Using VASP with PBE+D3(BJ), the Young's modulus is calculated for candidates from 10 crystals of space group Pmmn, one at a time, until one reaches 48.60 GPa within 3.00 GPa. The mean nearest-neighbour distance of each candidate is known from earlier calculations and is listed below.

```
candidate  mean nearest-neighbour distance (Å)
AlIO                                    2.1565
ZrIN                                    2.4135
AlOF                                    1.8522
GaSBr                                   2.4551
TiPBr                                   2.4760
V2O5                                    1.7021
ZrNCl                                   2.2965
AlHO2                                   1.4307
ZrBrN                                   2.3451
AlClO                                   2.0129
```

The choice is guided by earlier results for crystals of space group Pmmn, in which a larger mean nearest-neighbour distance usually accompanies a lower Young's modulus.

First to be calculated is ZrBrN, with a Young's modulus of 68.80 GPa. This is too high, so a crystal with a larger mean nearest-neighbour distance comes next: GaSBr, whose mean nearest-neighbour distance is 2.4551 Å. It gives 49.19 GPa. With this the search is complete after two runs: this is the crystal required.